### Screening of crystals of space group Pm that contain nitrogen for a chosen shear modulus

Using UPET 0.3.1 with PET-MAD-S 1.6+D3(BJ), shear modulus is calculated candidate by candidate to find which of 10 crystals of space group Pm that contain nitrogen reaches 54 GPa within 2 GPa. As a starting point, the table below gives the volume per atom of each candidate from earlier calculations.

| candidate | volume per atom (Å³) |
|---|---|
| Hf3SiGe2N8 | 13.9 |
| SiGe4SnN8 | 12.5 |
| YAlGa3In3N8 | 13.4 |
| YAl2Ga4InN8 | 12.3 |
| Y3Sc2InN6 | 13.1 |
| ScAlB2N4 | 8.5 |
| Si3GeSn2N8 | 12.3 |
| YAlGa2N4 | 12.5 |
| YScAl4N6 | 10.0 |
| HfSi3GeSnN8 | 12.4 |

Earlier results for crystals of space group Pm that contain nitrogen indicate that those with a larger volume per atom mostly have a lower shear modulus, which is used to guide the search. First in line is ScAlB2N4, with a shear modulus of 107 GPa. Since the value is too high, Si3GeSn2N8 is tried next, having a larger volume per atom of 12.3 Å³. It yields 75 GPa. Next is YAlGa3In3N8, whose volume per atom of 13.4 Å³ is larger. Its result is 65 GPa. A larger volume per atom is needed, and Hf3SiGe2N8 (13.9 Å³) is calculated next, returning 33 GPa. Combining the completed calculations with the search criterion places the volume per atom of the sought crystal between 13.4 Å³ and 13.9 Å³. None of the untested candidates lies within this window. Among the crystals computed so far, YAlGa3In3N8 came closest, with 65 GPa.